Which of the point defects in crystals that contain zinc has the gap between filled and empty levels we are after

Among 15 point defects in crystals that contain zinc, I looked for one with a gap between filled and empty levels of 3.328 eV, within 0.090 eV, calculating one at a time with r2SCAN in the unnamed plane-wave code. The table below collects the distance to the site's neighbours of the candidates from earlier calculations.

```
candidate     crystal structure                      defect  mean distance to neighbours (Å)
InGaZnO4                    R3m  Ir-doped, cell of 49 atoms                             2.08
ZnSiN2                   Pna2_1  Sn-doped, cell of 32 atoms                             2.01
MgZn2Hg2Te5               I-4m2  Au-doped, cell of 50 atoms                             2.74
Cu2ZnSnS4                 I-42m  Pb-doped, cell of 32 atoms                             2.76
Zn2Si2As3P                   C2  Te-doped, cell of 32 atoms                             2.63
Mg2ZnCd2S5                 Imm2  As-doped, cell of 30 atoms                             2.60
ZnMoO4                     P2/c  Ag-doped, cell of 24 atoms                             2.22
ZnCd3Te2S2                 Cmm2  Ga-doped, cell of 32 atoms                             2.54
ZnGeN2                   Pna2_1   F-doped, cell of 32 atoms                             2.22
Mg2Zn2Hg3Te7                 Cm  Ga-doped, cell of 28 atoms                             2.75
MgZnSi2N4                    Pc   C-doped, cell of 32 atoms                             1.82
Zn2CdSe3                 P6_3mc  Li-doped, cell of 36 atoms                             2.53
Zn2CdHgS4                  P3m1  Mn-doped, cell of 32 atoms                             2.43
ZnHg2Se3                     C2                    11.1% Al                             2.44
ZnAg2SiS4                    Pc  Cd-doped, cell of 32 atoms                             2.52
```

For point defects in crystals that contain zinc, previous results suggest that the distance to the site's neighbours and the gap between filled and empty levels mostly move in opposite directions. Candidates with a larger distance to the site's neighbours should therefore have a smaller gap between filled and empty levels, and I chose on that basis.

The first candidate was F-doped ZnGeN2, and its gap between filled and empty levels came out as 2.351 eV.

That is too low, so the next candidate needed a smaller distance to the site's neighbours: Sn-doped ZnSiN2, with 2.01 Å. It gave 3.304 eV.

This one fits, and the search ended after two runs.